### Finding the strain along [001] under uniaxial stress that gives ScNiSb (half-Heusler) a chosen mean nearest-neighbour distance

At which strain along [001] under uniaxial stress does the mean nearest-neighbour distance of ScNiSb (half-Heusler) reach 2.590 Å, within 0.001 Å? Calculations with LDA in CP2K 2026.2 answer this. The choice is limited to -2.4, -1.2, 0, +1.2 and +2.4 %, since runs are possible only there.

A first run at 0 % yields 2.585 Å.

The value so far is too low. Since stretching a crystal usually moves its atoms apart, the next setting is +2.4 %, which gives 2.596 Å.

A linear estimate from the last two runs puts the target near +1.1 %. The closest available setting is +1.2 %, which gives 2.590 Å.

The target is reached at +1.2 %, where the value is 2.590 Å.

Below, each run appears in the order in which it was made.

```
strain (%)  mean nearest-neighbour distance (Å)
0                                         2.585
2.4                                       2.596
1.2                                       2.590
```